## Finding the biaxial strain in the (0001) plane that gives NaLiS2 (P3m1) a target minimum direct gap

Goal: the biaxial strain in the (0001) plane at which NaLiS2 (P3m1) has a minimum direct gap of 1.09 eV, within 0.01 eV. Calculations with PBEsol in Quantum ESPRESSO. Runs are possible only at -1.5, -0.75, 0, +0.75 and +1.5 %.

Run 1, at 0 %, gives 1.11 eV. The value is above target. One run does not show which way to go, so +1.5 % is tried next, giving 1.20 eV. The step went the wrong way, so next is −0.75 % on the other side: 1.06 eV. No match. The target of 1.09 eV sits between the results for the adjacent settings −0.75 % and 0 %, both outside tolerance. 0 % is closest with 1.11 eV. A straight line between the two results meets the target at roughly −0.30 %.